We determine the biaxial strain in the (0001) plane at which the mean nearest-neighbour distance of Al4Te2SeS (P3m1) reaches 2.5106 Å, within 0.0010 Å, using PBE+D3(BJ) calculations in VASP. Calculations are available only at -1.6, -0.8, 0, +0.8 and +1.6 %.

At 0 %, the first calculation yields 2.5169 Å. The value so far is too high. Since stretching a crystal usually moves its atoms apart, the next run used -1.6 %, which gave 2.5041 Å.

Drawing a straight line through the last two results gives about -0.79 % for the target. At -0.8 %, the nearest setting available, the result is 2.5105 Å. The target of 2.5106 Å is thus met within the tolerance, and the search stops here.